Among 16 crystals that contain tellurium, one with a minimum direct gap of 2.60 eV (tolerance 0.04 eV) is sought. Each candidate is calculated in turn with LDA in GPAW. All structures had been relaxed with PBE first. The mean atomic mass, already known, is listed for each candidate:

```
candidate              mean atomic mass (u)
Si2TeO3 (C2)                           38.6
Cd3Te2Se (Imm2)                       111.9
Zn3TeSeS (Cm)                          72.5
ZnCd3Te2Se2 (Cmm2)                    102.0
Sn2Pb2Te2SeS (Pm)                     127.3
Ge2TeSe (R-3m)                         88.0
Ge2Bi2Te5 (Cm)                        133.5
Ga2CdTe4 (I-4)                        108.9
Ge4Te2SeS (C2/m)                       82.1
MgCdTe2 (I-42d)                        98.0
LiInTeSe (I2_12_12_1)                  82.1
ZnCd2Te3 (P3m1)                       112.2
ScSb3Te3Se3 (Cm)                      103.0
SrZnTeO (Cmcm)                         74.1
Cd4Te3Se (P-43m)                      113.9
Pb2TeS (P4/mmm)                       143.5
```

For crystals that contain tellurium, earlier results link a higher mean atomic mass mostly to a smaller minimum direct gap. The next candidate is picked accordingly.

1. First: Ge4Te2SeS, giving 0.27 eV.
2. The result is too low. Si2TeO3, with the lower mean atomic mass of 38.6 u, follows and gives 2.58 eV.

This matches 2.60 eV within the tolerance, so this crystal is the one looked for.